In search of the right pressure: the band gap of CaHfAl2O6 (R32)

Using LDA in SIESTA, I looked for the pressure at which the band gap of CaHfAl2O6 (R32) equals 3.949 eV to within 0.007 eV. The structures themselves come from an earlier relaxation with r2SCAN. The settings available to me were limited to 0, 2.5, 5, 7.5 and 10 GPa.

At 0 GPa, the result is 3.895 eV. Because I had started at an extreme setting and fallen short, there was only one direction left to go. I moved to 2.5 GPa and obtained 3.935 eV. The direction was right, the distance too short. At 7.5 GPa, further on, I get 4.006 eV. The target lies between the results at 2.5 GPa and 7.5 GPa, so I tried 5 GPa, which lies between them. It gives 3.972 eV. Here the search comes up empty. The results for 2.5 GPa and 5 GPa, two neighbouring settings, lie on either side of the target of 3.949 eV, but both fall outside the tolerance. 2.5 GPa is the closer, giving 3.935 eV, and a straight line between the two reaches the target near 3.4 GPa.